Locating the biaxial strain in the (001) plane at which TiAlNi2 (Heusler) reaches a target density

At which biaxial strain in the (001) plane does the density of TiAlNi2 (Heusler) reach 6.342 g/cm³, within 0.008 g/cm³? This is answered with r2SCAN calculations in VASP. Runs are available only at -1.6, -0.8, 0, +0.8 and +1.6 %.

First run, at 0 %: 6.388 g/cm³. Stretching a crystal usually lowers its density. With the value too high, the next run uses +0.8 % and gives 6.346 g/cm³. This meets the target of 6.342 g/cm³ within tolerance, so no further runs are needed.